Identifying a crystal with a specified Fermi velocity among crystals of space group Cmmm

This section searches 9 crystals of space group Cmmm for a Fermi velocity of 5.69 ×10⁵ m/s, with a tolerance of 0.06 ×10⁵ m/s. The Fermi velocity of each candidate is computed in turn with VASP at the TPSS level.

The table below lists the volume per atom of each candidate, taken from earlier calculations.

```
candidate  volume per atom (Å³)
AgRe                      15.84
NbSi                      15.75
CuIr                      13.45
AgMo                      16.04
TiSi                      14.23
AgW                       16.48
HfSi                      17.16
TaAg                      17.40
CoCu                      11.21
```

Earlier results for crystals of space group Cmmm show that those with a larger volume per atom mostly have a higher Fermi velocity. This was used to guide the choice. AgW is calculated first. Its Fermi velocity is 5.60 ×10⁵ m/s. Too low a value calls for a larger volume per atom. The next candidate, HfSi with 17.16 Å³, gives 5.22 ×10⁵ m/s. The result for HfSi moved away from the target, against the rule of thumb. The volume per atom therefore does not determine the result alone. Since the value is too low, the next candidate should have a larger volume per atom. TaAg (17.40 Å³) is chosen and gives 5.67 ×10⁵ m/s. Since the result agrees with 5.69 ×10⁵ m/s, this crystal is the one that was looked for.